For GaIn2As3 (Imm2), we look for the share of In replaced by Al that brings the lattice parameter a to 7.2935 Å, within 0.0200 Å. Each run uses r2SCAN in the unnamed plane-wave code. The runs are limited to 0, 25, 50, 75 and 100 %, and nothing in between.

The first run, at 75 %, gives 7.0327 Å. That lands below the target. To see which way to go, we run a second time at 25 % and get 7.2114 Å. Fitting a straight line to the last two results, we land at roughly 2 %. The closest setting is 0 %, and there we get 7.3066 Å. This one lands close enough to 7.2935 Å, inside the tolerance, and the search ends.